To find the strain along [110] under uniaxial stress at which TiNb2N3 (I4/mmm) has a density of 7.22 g/cm³ (within 0.01 g/cm³), I ran PET-OMat-S calculations in UPET 0.3.1. We can run the calculations at -2, -1, 0, +1 and +2 % and at no other setting.

The first run is at 0 % and gives 7.18 g/cm³.

So far the value is too low. The next setting follows from the fact that stretching a crystal usually lowers its density, which points to -2 %. Its result is 7.26 g/cm³.

From the last two runs, a linear estimate lands at about -1.0 %. At -1 %, the closest setting available, the result is 7.22 g/cm³.

That is within the tolerance, so the search stops here.